To find the share of Se replaced by Te that gives CdSe (zinc blende) a lattice parameter a of 6.13 Å (within 0.02 Å), I ran UPET 0.3.1 with PET-MAD-S 1.6 at several settings. The calculations can only be done at 0, 25, 50, 75 and 100 %, so those are the values to pick from.

The first run, at 25 %, gave 6.24 Å. The value was too high. With one point I didn't know the direction, so I tried 75 %. That gave 6.45 Å.

The last step moved away from the target. Next was 0 %, in the other direction. That gave 6.13 Å. This lies within the tolerance of the target. The search took three runs.